Here the question is which of 12 crystals that contain nitrogen reaches a density of states near the Fermi level of 0.105 states/eV per atom, within 0.010 states/eV per atom. The candidates are calculated with PBEsol in VASP, one at a time. We begin with what is already known. Earlier calculations provide the volume per atom for every candidate, and these values are collected here.

```
candidate   structure  volume per atom (Å³)
Ca3GaN3        P4/mmm                15.842
Hf3TiN2          Amm2                14.284
Cr2MoN3         P-3m1                 8.981
AlB4Sb2N3          Cm                13.336
ZrW2N3          P-3m1                10.547
TiTaN          P4/nmm                12.437
HfTiRu2N2          Pm                12.121
VWN2             Imm2                 9.265
Ti2VCN2          P3m1                 9.161
Hf2Nb2SiN5       Immm                10.382
MgGeSbN          P3m1                20.459
WMoN             Imma                11.976
```

For crystals that contain nitrogen, a larger volume per atom has mostly gone together with a lower density of states near the Fermi level in earlier results. We use this to decide which candidate to try.

We begin with VWN2. Its density of states near the Fermi level comes out as 0.496 states/eV per atom. This is above the target. A larger volume per atom should help. Ca3GaN3 has a volume per atom of 15.842 Å³, and its result is 0.228 states/eV per atom. This is too high, so a crystal with a larger volume per atom comes next: MgGeSbN, with 20.459 Å³. It gives 0.106 states/eV per atom. This matches the target within the tolerance, so this crystal is the one we were looking for.